## Finding the pressure that gives ScAgO3 (P6_3cm) a wanted volume per atom

Our aim is to tune the pressure until the volume per atom of ScAgO3 (P6_3cm) equals 12.0 Å³ within 0.1 Å³, with every step computed using PBE in GPAW. The settings available for the runs are limited to 0, 2, 4 and 8 GPa.

At 4 GPa, the initial run gives a value of 12.3 Å³. The result up to this point is too high. It is known that pressure lowers the volume per atom, so the setting has to be shifted accordingly, and with 8 GPa the calculation gives 12.0 Å³. The result is close enough to the target value of 12.0 Å³ to fall within the tolerance, and the search is complete after two runs.